Calculations with r2SCAN in VASP were used to find the pressure that brings the density of In2NiAg (P3m1) to 8.77 g/cm³ within 0.09 g/cm³. The computed settings are restricted to 0, 4, 8, 12 and 16 GPa.

The first run, at 12 GPa, gives 9.68 g/cm³.

Because pressure raises the density and the present value is too high, setting 8 GPa was taken next. It gave 9.37 g/cm³.

The last two results, connected by a straight line, meet the target at about 0.3 GPa. At 0 GPa, the closest available setting, the result is 8.57 g/cm³.

The target lies between the results at 0 GPa and 8 GPa, so the next run was made at 4 GPa, which gives 9.01 g/cm³.

Between the adjacent settings 0 GPa and 4 GPa the result passes the target of 8.77 g/cm³, but at neither setting is it within the tolerance. The best available setting is 0 GPa (8.57 g/cm³). Interpolating linearly gives approximately 1.8 GPa.

All runs are summarized in the table below, in the sequence in which they were carried out.

| pressure (GPa) | density (g/cm³) |
|---|---|
| 12 | 9.68 |
| 8 | 9.37 |
| 0 | 8.57 |
| 4 | 9.01 |